Locating a crystal with a chosen minimum direct gap among crystals that contain sulfur

The question is which of 10 crystals that contain sulfur has a minimum direct gap of 7.1 eV, within 0.1 eV. We calculate the minimum direct gap for one candidate at a time, with HSE06 in the unnamed plane-wave code. The calculations used structures that had first been relaxed with PBE+D3(BJ). The table below lists the mean atomic mass of each candidate, which is already known.

| candidate | structure | mean atomic mass (u) |
|---|---|---|
| Au2SO4 | Fddd | 70.0 |
| ZrPtSe2S2 | P2/m | 84.7 |
| PtSnSe2S2 | Pm | 89.3 |
| Bi4Te3S3 | P2/m | 131.5 |
| HfPtSe2S2 | P2/m | 99.3 |
| SnS2 | CdI2 type | 60.9 |
| Sb2TeSeS | R3m | 96.4 |
| Sb2S3 | C2/m | 67.9 |
| Na2SO4 | Fddd | 20.3 |
| ZrSnS4 | P2/m | 56.4 |

For crystals that contain sulfur, earlier results indicate that the minimum direct gap is mostly smaller when the mean atomic mass is higher. The next candidate is chosen with this in mind.

The first calculation, for Bi4Te3S3, gives 0.5 eV.

That is too low, so a crystal with a lower mean atomic mass is next: Na2SO4, with a mean atomic mass of 20.3 u. It gives 7.1 eV.

Na2SO4 meets the target of 7.1 eV with 7.1 eV. The search took two runs.